# Films that contain antimony: which one has the wanted electron affinity

Among 11 films that contain antimony, one with an electron affinity of 3.99 eV is sought, within 0.03 eV. The candidates are calculated one by one with HSE06 in VASP. Geometries were taken from a PBE relaxation done beforehand. Earlier calculations give the band gap for every candidate. They are listed here.

| candidate | crystal structure | film | band gap (eV) |
|---|---|---|---|
| Al3SbAs2(100) | I-4m2 | 4.2 Å | 2.1 |
| Al4SbAs3(11-20) | R3m | 10.4 Å | 1.2 |
| GaIn2SbAs2(11-20) | P3m1 | 4.4 Å | 1.9 |
| Ga3Sb2As(100) | Imm2 | 4.3 Å | 1.8 |
| Ga3SbAs2(11-20) | P3m1 | 8.4 Å | 1.5 |
| InSb(11-20) | wurtzite | 4.7 Å | 2.0 |
| AlGa2SbAs2(11-20) | P3m1 | 4.2 Å | 2.2 |
| Al5SbAs3P(010) | Imm2 | 6.1 Å | 0.4 |
| CdSbS2Cl(001) | Pnma | 12.8 Å | 1.6 |
| Al3SbAsP(010) | Imm2 | 8.2 Å | 1.4 |
| In2SbP(11-20) | P3m1 | 6.7 Å | 1.3 |

Earlier results for films that contain antimony show a trend. Those with a larger band gap mostly have a smaller electron affinity. This trend guides the choice of candidates.

The first crystal tried is AlGa2SbAs2(11-20), with an electron affinity of 3.47 eV. The value is too low. The next crystal, Ga3SbAs2(11-20), has a smaller band gap of 1.5 eV. The result is 3.72 eV. This lies below the target. Next is In2SbP(11-20), whose band gap is smaller, at 1.3 eV. Its result is 4.10 eV. From a straight line through the last two results, the band gap should be about 1.4 eV. Al3SbAsP(010), with 1.4 eV, is the nearest one left. It gives 4.00 eV. This crystal meets the target. No further candidates were checked.